### Adjusting pressure to obtain a given volume per atom for CoRuMo4 (R-3m)

I want to find the pressure at which CoRuMo4 (R-3m) has a volume per atom of 15.47 Å³, within 0.02 Å³. For this, I run LDA calculations in SIESTA. My calculations are restricted to the settings 0, 1.5, 3 and 6 GPa, so I cannot evaluate any value in between.

I start at 0 GPa. The result is 15.67 Å³. The result so far is too high. Since pressure lowers the volume per atom, I move to 3 GPa, which gives 15.47 Å³. This is close enough to 15.47 Å³, so no further run is needed.